Which of 8 films with (11-20) faces has a surface energy of 2.2 J/m², within 0.1 J/m²? The surface energy is calculated for one candidate at a time with PBE in GPAW. The table below lists the mean nearest-neighbour distance of each candidate, taken from earlier calculations.

| candidate | crystal structure | film | mean nearest-neighbour distance (Å) |
|---|---|---|---|
| SiSnC2(11-20) | R3m | 10.0 Å | 1.930 |
| BN(11-20) | wurtzite | 12.8 Å | 1.527 |
| AlBN2(11-20) | P3m1 | 7.1 Å | 1.632 |
| ZnSiN2(11-20) | P3m1 | 4.6 Å | 1.767 |
| Ge3C(11-20) | P6_3mc | 5.5 Å | 2.109 |
| TiSi3C4(11-20) | P3m1 | 6.3 Å | 1.844 |
| NaAuTe(11-20) | P6_3/mmc | 9.4 Å | 2.781 |
| Ti4PdSi(11-20) | P-6m2 | 6.7 Å | 2.560 |

For films with (11-20) faces, earlier results point to a trend: a larger mean nearest-neighbour distance mostly comes with a lower surface energy. The choice of candidates follows it.

Starting with NaAuTe(11-20), the calculation gives 0.1 J/m². With the value below the target, AlBN2(11-20) is tried next for its smaller mean nearest-neighbour distance of 1.632 Å. The result is 0.7 J/m². Too low. Moving to a smaller mean nearest-neighbour distance, the next choice is BN(11-20) (1.527 Å), which yields 2.2 J/m². The target of 2.2 J/m² is met within the tolerance by this crystal, and no further candidates are needed.